I tried to determine the biaxial strain in the (001) plane at which ZrZnTl2S4 (C2/m) reaches a density of 6.00 g/cm³, allowing a deviation of 0.01 g/cm³. All runs were done with PBE in VASP. Only 0, +1, +2 and +3 % could be used as settings in my runs.

I began with a run at 0 %, which gave 6.05 g/cm³. Because stretching a crystal usually lowers its density, and my value was too high, I tried +2 % next and obtained 5.94 g/cm³. Using the last two runs for a linear estimate, I expected the target at roughly +0.9 %. At +1 %, the closest setting I had, the result was 6.00 g/cm³. So the answer is +1 %, where the value is 6.00 g/cm³. This took three runs.

The table below lists all of my runs in the order I made them.

| strain (%) | density (g/cm³) |
|---|---|
| 0 | 6.05 |
| 2 | 5.94 |
| 1 | 6.00 |